**Tuning the mean nearest-neighbour distance of CuAuPd4Sn2 (Pmmm) by biaxial strain in the (001) plane**

We look for the biaxial strain in the (001) plane at which the mean nearest-neighbour distance of CuAuPd4Sn2 (Pmmm) reaches 2.72 Å, within 0.01 Å, using PBEsol in VASP. Any run has to use one of -4.5, -3, -1.5 and 0 %.

A first run at 0 % returns 2.77 Å. It is known that stretching a crystal usually moves its atoms apart. As the current value is too high, the search moves to -1.5 % and obtains 2.76 Å. The step went the right way but not far enough, so we go on to -3 %. It gives 2.72 Å. The target of 2.72 Å is thus met within the tolerance after three runs.